## On the effective electron mass of crystals that contain phosphorus and the choice of a crystal with a set value

The question is which of 9 crystals that contain phosphorus has an effective electron mass of 0.58 mₑ, within 0.02 mₑ. The effective electron mass is calculated with PBEsol in Quantum ESPRESSO, one candidate at a time.

Earlier calculations give the band gap for each candidate, as shown below.

| candidate | structure | band gap (eV) |
|---|---|---|
| Al3Ga2As3P2 | Imm2 | 1.3 |
| AlGa2In3P6 | Cm | 0.9 |
| Al4AsP3 | P-43m | 1.2 |
| NaPF6 | Fm-3m | 7.2 |
| Sr3P2O8 | R-3m | 5.6 |
| Al4In6SbAs8P | P1 | 0.4 |
| AlGaSbP | P222_1 | 0.3 |
| Al3Ga2InAs3P3 | Cm | 1.2 |
| Al4P3N | P-43m | 0.4 |

For crystals that contain phosphorus, earlier calculations indicate that the effective electron mass is mostly larger where the band gap is larger. The search made use of this. A calculation for Al4AsP3, the first candidate, yields 0.29 mₑ. This is too low, so a crystal with a larger band gap is taken next: Sr3P2O8, with a band gap of 5.6 eV. It gives 0.44 mₑ. The value being too low, the search turns to NaPF6, which has a larger band gap (7.2 eV). Its calculated value is 0.67 mₑ. The search ended without a match. Taken together, the results and the rule that guided the search place the sought crystal at a band gap between 5.6 eV and 7.2 eV, yet none of the remaining candidates falls within that interval. The closest value obtained was that of NaPF6, at 0.67 mₑ.